Adjusting strain along [0001] under uniaxial stress to reach a target density for HfB2 (P6/mmm)

The aim here is to find the strain along [0001] under uniaxial stress for which HfB2 (P6/mmm) has a density of 11.281 g/cm³, to within 0.020 g/cm³. Calculations were carried out with GPAW 26.7.0 at the r2SCAN level. Runs are available at -3, -1.5, 0, +1.5 and +3 % and at no other settings.

At 0 %, the calculated value is 11.174 g/cm³. Given that stretching a crystal usually lowers its density, and that the value found so far is too low, the search continues at -3 %. The result there is 11.380 g/cm³.

From the last two runs, a linear estimate puts the target at approximately -1.6 %. At -1.5 %, the closest available setting, the value is 11.278 g/cm³. This meets the target within the tolerance, and the search is therefore complete.